Among 13 crystals of four elements, a crystal with an elastic constant C11 of 253.10 GPa within 20.00 GPa is sought. The elastic constant C11 is calculated for one candidate at a time, with PBEsol in Quantum ESPRESSO. The formation energy of each candidate is known from earlier calculations and is listed below.

| candidate | formation energy (eV/atom) |
|---|---|
| KLaTi2O6 (P4/mmm) | -3.17 |
| Al3Ga2As3P2 (R3m) | -0.43 |
| HfTi3CN3 (Pm-3m) | -1.72 |
| YScIn2N4 (R3m) | -0.91 |
| ZnAl4CdO8 (F-43m) | -2.59 |
| MgZrInIr (F-43m) | -0.50 |
| ScGaInN3 (P3m1) | -0.67 |
| AlGaTlP3 (P3m1) | -0.21 |
| AlCd2CuSe4 (I-4) | -0.57 |
| CaAlSiH (P3m1) | -0.43 |
| AlInSbP (P-4m2) | -0.17 |
| Mg2ZrTiO6 (P4/mmm) | -2.57 |
| Hf2NbC2N (I4mm) | -1.22 |

For crystals of four elements, earlier results indicate that the elastic constant C11 is mostly lower where the formation energy is higher. Candidates are chosen accordingly.

The elastic constant C11 of KLaTi2O6, taken first, comes out as 334.11 GPa. As the last value lies above the target, ZnAl4CdO8, with a higher formation energy of -2.59 eV/atom, follows. It yields 260.78 GPa. The crystal sought is thereby found, and no further candidates are examined.